For WSiGe (Cmcm), the biaxial strain in the (010) plane is varied until the density comes to 11.14 g/cm³, within 0.03 g/cm³. The calculations use PBEsol in VASP. The available settings are -1, 0, +1 and +2 %, and runs at any other setting are not possible.

Run 1, at +1 %: 10.96 g/cm³.

The search moves to 0 %, because the value is too low and stretching a crystal usually lowers its density. At 0 % the result is 11.13 g/cm³. This is within the tolerance, and the search ends after two runs.